## Selection of a crystal by shear modulus among crystals that contain gold

Target: a shear modulus of 42.04 GPa, within 1.00 GPa. Candidates: 13 crystals that contain gold. Method: EAM in LAMMPS, one candidate per run.

Values of mean nearest-neighbour distance for each candidate, from earlier calculations, are listed below.

| candidate | structure | mean nearest-neighbour distance (Å) |
|---|---|---|
| Ag3Au5 | I4/mmm | 2.85 |
| Cu3Au | Cu3Au type | 2.65 |
| Co5Ag6Au | P3m1 | 2.64 |
| Au7Pt | Fm-3m | 2.87 |
| CuAu7 | C2/m | 2.79 |
| Ni7Au | P4/mmm | 2.51 |
| Fe3NiAu4 | P2/m | 2.65 |
| AgAu3 | Cu3Au type | 2.87 |
| Fe2Ni2AuPt3 | Pmm2 | 2.58 |
| AlAuPd6 | P4/mmm | 2.78 |
| Au3Pd2 | C2/m | 2.82 |
| CuAu3 | Cu3Au type | 2.79 |
| Cu9Au2Pt | P-3m1 | 2.60 |

For crystals that contain gold, earlier results indicate that a larger mean nearest-neighbour distance mostly goes with a lower shear modulus. The next candidate is chosen on this basis.

Starting with Au7Pt, the result is 28.35 GPa. Too low. Moving to a smaller mean nearest-neighbour distance, the next run is AlAuPd6 (mean nearest-neighbour distance 2.78 Å), with a result of 41.94 GPa. With this result the target of 42.04 GPa is met. This is the crystal sought.